### Search among crystals that contain carbon for a given elastic constant C11

The question is which of 11 crystals that contain carbon has an elastic constant C11 of 395.34 GPa, within 8.00 GPa. The elastic constant C11 is calculated with MACE-MPA-0 in MACE 0.3.16, one candidate after the other.

Earlier calculations provide the formation energy for all candidates, as listed here.

```
candidate,structure,formation energy (eV/atom)
AlInCO,P6_3mc,-0.6377
TaC,WC type,-0.2690
HfTi2CN2,I4/mmm,-1.4931
Nb2VCN2,P-3m1,-0.8274
Si6GeSnC6,R3m,0.0939
TaCr4CN4,P3m1,-0.4095
Zr3CN2,P-3m1,-1.4971
NbWSiC,P4/mmm,0.3816
Si6SnC,R3m,0.2330
HfCr5CN5,P3m1,-0.4945
AlGaW4C2,P-6m2,0.0001
```

In earlier results for crystals that contain carbon, the formation energy and the elastic constant C11 mostly move in opposite directions. A higher formation energy points to a lower elastic constant C11. This guides the search.

1. The first candidate is Si6SnC. Its elastic constant C11 comes out as 107.84 GPa.
2. This falls short. The next candidate, HfTi2CN2, has a lower formation energy of −1.4931 eV/atom. Its result is 512.07 GPa.
3. A linear estimate from the last two results gives a formation energy of about −0.9947 eV/atom. The closest remaining candidate is Nb2VCN2, at −0.8274 eV/atom. The result is 444.65 GPa.
4. The last two results give a linear estimate: a formation energy of about −0.3405 eV/atom. Of the candidates left, TaCr4CN4 is closest, at −0.4095 eV/atom. It gives 398.52 GPa.

This is the one that was looked for. The search stops after four runs.